## Finding the pressure that gives Zn2Ge2AsP3 (C2) a chosen mean nearest-neighbour distance

For Zn2Ge2AsP3 (C2), we look for the pressure that brings the mean nearest-neighbour distance to 2.362 Å, allowing a tolerance of 0.002 Å. Each run is a MACE-MPA-0 calculation in MACE. The settings open to us are limited to 0, 1.5, 3, 4.5 and 6 GPa, so only these can be considered.

At 0 GPa, the first calculation yields 2.375 Å.
The result is too high. Physics helps with the next choice here: pressure usually brings the atoms closer together. Following this, we move to 1.5 GPa, which gives 2.361 Å.
Since this falls within the tolerance, the search ends after two runs.